### Tuning the maximum zone-centre phonon frequency without LO shift of YB2 (P6/mmm) by biaxial strain in the (0001) plane

At what biaxial strain in the (0001) plane would the maximum zone-centre phonon frequency without LO shift of YB2 (P6/mmm) reach 579 cm⁻¹, within 3 cm⁻¹? Calculations with PBE in CP2K were used to find out. Only a fixed set of settings was available for the simulations: -1, 0, +1 and +2 %.

The first run, at 0 %, gave 592 cm⁻¹. The value was above the target, but one run gave no direction, so the next was made at +1 %, giving 581 cm⁻¹. This result fell within the tolerance, so no further runs were needed. In all, the search took two runs.